There are 12 crystals of space group Immm to choose from. We look for one with a maximum zone-centre phonon frequency without LO shift of 815.88 cm⁻¹, within 30.00 cm⁻¹, calculating one candidate at a time with PET-OMat-S in UPET. The table below lists the mean nearest-neighbour distance of each candidate, as known from earlier calculations.

| candidate | mean nearest-neighbour distance (Å) |
|---|---|
| Hf2MoN3 | 2.22 |
| Sn3Se2S | 2.97 |
| Sc2InN3 | 2.25 |
| Sc2AlN3 | 2.14 |
| HfV3O8 | 1.94 |
| Rb4AgCl5 | 3.13 |
| Sc2GaN3 | 2.19 |
| BaY2PtO5 | 2.23 |
| Ta3NiC4 | 1.88 |
| NbCr4N5 | 2.05 |
| Na5Br2Cl3 | 2.87 |
| AlIn5Sb6 | 3.08 |

Among crystals of space group Immm, a larger mean nearest-neighbour distance has in earlier results mostly gone together with a lower maximum zone-centre phonon frequency without LO shift. The search draws on this tendency.

1. The search starts with Na5Br2Cl3. The result is 204.29 cm⁻¹.
2. The result falls short of the target. We therefore turn to Ta3NiC4, whose mean nearest-neighbour distance of 1.88 Å is smaller. Its value is 928.42 cm⁻¹.
3. A linear estimate gives a mean nearest-neighbour distance of about 2.03 Å for the target. Of the candidates left, NbCr4N5 lies closest, at 2.05 Å. It gives 583.36 cm⁻¹.
4. Through the two latest results we draw a straight line, which meets the target near a mean nearest-neighbour distance of 1.94 Å. We take HfV3O8, with 1.94 Å, and obtain 786.15 cm⁻¹.

This meets the target of 815.88 cm⁻¹ within the tolerance. The crystal sought has been found after four runs.